# Matching a required change in volume per atom among bismuth-doped crystals

Goal: a change in volume per atom of 2.63 %, within 0.10 %, among 11 bismuth-doped crystals. Candidates are run singly with r2SCAN in the unnamed plane-wave code.

For each candidate, the distance to the site's neighbours is available from earlier calculations. The values are as follows.

| candidate | crystal structure | defect | mean distance to neighbours (Å) |
|---|---|---|---|
| MoSiC2 | R3m | Bi-doped, cell of 28 atoms | 2.300 |
| CoSn2 | I4/mcm | Bi-doped, cell of 24 atoms | 3.178 |
| ZnS | zinc blende | Bi-doped, cell of 32 atoms | 2.601 |
| IrSn2 | fluorite | Bi-doped, cell of 24 atoms | 2.823 |
| FeTe2 | Pnnm | Bi-doped, cell of 24 atoms | 2.637 |
| Ta3CN2 | R32 | Bi-doped, cell of 24 atoms | 2.482 |
| PbTe | rock salt | Bi-doped, cell of 32 atoms | 3.237 |
| InAg2BSe4 | I-4 | Bi-doped, cell of 32 atoms | 2.373 |
| Mg7ZnS8 | Cmmm | Bi-doped, cell of 48 atoms | 2.724 |
| TiTaCN | R3m | Bi-doped, cell of 52 atoms | 2.329 |
| Rb2MnS2 | Ibam | Bi-doped, cell of 30 atoms | 2.836 |

Among bismuth-doped crystals, a larger distance to the site's neighbours has mostly gone with a smaller change in volume per atom in earlier results. The search uses this to choose candidates.

Candidate one, Bi-doped ZnS, yields 3.10 %. To bring the value down, Bi-doped Mg7ZnS8 (distance to the site's neighbours 2.724 Å, so larger) is tried: 2.66 %. The result lies within the tolerance, so the search stops at this crystal.